Identifying which of the crystals that contain lead meets a set volume per atom

This search looked for a crystal among 15 crystals that contain lead whose volume per atom was 13.568 Å³ to within 0.800 Å³. Each candidate was calculated separately with PET-MAD-S 1.6 in UPET 0.3.1. The table below gives the known mean atomic mass of each candidate.

```
candidate            structure  mean atomic mass (u)
BaPbO3        cubic perovskite                  78.5
Hg3PbS4                  P-43m                 117.2
BaMg2Pb                 P4/mmm                  98.3
Cd3Pb3Te4Se2              P3m1                 135.6
Ge2PbS3                  P-3m1                  74.8
Ge11Pb                    P3m1                  83.8
Mg10TlPb                    C2                  54.6
Sn2Pb3Se3S2               R-3m                 116.0
Ag2GePbS4                 Aem2                  78.0
Ge7SnPb4                    Cm                 121.3
Si3PbC4                     Cm                  42.4
PbIF                    P4/nmm                 117.7
In3Ag3PbSb                  Pm                 124.6
SiSnPb                      Pm                 118.0
PbS                   P4_2/mmc                 119.6
```

In earlier results for crystals that contain lead, a larger volume per atom was mostly found where the mean atomic mass was higher. This trend guided the search. BaMg2Pb was calculated first and gave 31.978 Å³. To bring the value down toward the target, Si3PbC4 was taken next for its lower mean atomic mass of 42.4 u. The result was 12.207 Å³. The last two results, joined by a straight line, suggested a mean atomic mass of about 46.2 u. The next run was therefore for Mg10TlPb, at 54.6 u, and gave 23.186 Å³. Outcome of the search: no match. Following the results and the rule used to choose candidates, the mean atomic mass of the wanted crystal was expected to lie between 42.4 u and 54.6 u. No untried candidate was in that window. The closest value, 12.207 Å³, came from Si3PbC4.